Finding the strain along [010] under uniaxial stress that gives a target band gap for KSn3P3 (Pnma)

Target: band gap of KSn3P3 (Pnma) equal to 1.181 eV within 0.010 eV, varying strain along [010] under uniaxial stress. Method PBE, code GPAW 26.7.0. There are no runs outside -3.6, -2.4, -1.2 and 0 %, so intermediate settings cannot be checked.

I began at -3.6 % and got 1.329 eV. Too high at the extreme setting means the remaining settings are all on one side. The next run uses -1.2 % and returns 1.180 eV. That meets the target: -1.2 % gives 1.180 eV, after two runs. If exactly 1.181 eV is wanted, interpolating the runs gives roughly -1.22 %.